Task: find which of 15 crystals that contain caesium has a minimum direct gap of 4.52 eV, within 0.20 eV. Minimum direct gap is calculated one candidate at a time with MS2 in GPAW. The calculations used structures previously relaxed with PBEsol.

The candidates, with their known mean atomic mass:

```
candidate           structure  mean atomic mass (u)
CsRbSiI5Br               Imm2                   107
Cs2SiF6                 Fm-3m                    45
CsPbF3       cubic perovskite                    79
CsLiMoSe4               F-43m                    79
CsSbF6                    R-3                    46
CsLi2Cl3                 Cmcm                    42
CsPbBr3      cubic perovskite                   116
Cs6ZnCdCl10             I-42m                    74
CsAu3Se2                P-3m1                   147
CsBaI3       cubic perovskite                   130
Cs2CdPbI6               Fm-3m                   135
Cs3Bi                   Fm-3m                   152
CsLiMoO4                F-43m                    43
CsCl                rock salt                    84
CsPbI3       cubic perovskite                   144
```

Earlier results for crystals that contain caesium show that those with a higher mean atomic mass mostly have a smaller minimum direct gap. This guides the choice of the next candidate. First run: CsPbBr3, giving 1.61 eV. The result is below target. Next is Cs6ZnCdCl10, with a lower mean atomic mass of 74 u, giving 4.47 eV. The target is met within the tolerance, and this crystal ends the search.